**Selection of a crystal from crystals of space group I4/mmm by its density**

The search is for a crystal among 9 crystals of space group I4/mmm whose density is 7.0 g/cm³ within 0.4 g/cm³. Calculations with revPBE in GPAW are done for one candidate at a time. Values of mean atomic mass are known in advance for all candidates and are shown below.

| candidate | mean atomic mass (u) |
|---|---|
| HfCo2Si2 | 70.51 |
| Al2Ru | 51.68 |
| LaCo2Si2 | 62.59 |
| W2Mo | 154.54 |
| Co2NiSi6 | 38.34 |
| Pt2Si | 139.41 |
| ZnCu2 | 64.16 |
| Hf2Pd | 154.47 |
| TaW2 | 182.88 |

Earlier results for crystals of space group I4/mmm indicate that those with a higher mean atomic mass mostly have a higher density, and the choice was guided by this.

Co2NiSi6 was calculated first and gives 4.8 g/cm³.

This is too low, so a crystal with a higher mean atomic mass is taken next: LaCo2Si2, with a mean atomic mass of 62.59 u. It gives 6.3 g/cm³.

Taking the last two results as a straight line, the target corresponds to a mean atomic mass of roughly 73.91 u. HfCo2Si2 (70.51 u) is the nearest remaining candidate, and 8.6 g/cm³ is obtained for it.

Too high a value is obtained, so the search moves to a lower mean atomic mass. ZnCu2, at 64.16 u, gives 8.2 g/cm³.

No crystal meeting the criterion was identified in four runs. The required mean atomic mass is estimated to lie between 62.59 u and 64.16 u, judging from the results obtained and the rule followed in the search. None of the candidates not yet computed has a value in that range. The best result was recorded for LaCo2Si2: 6.3 g/cm³.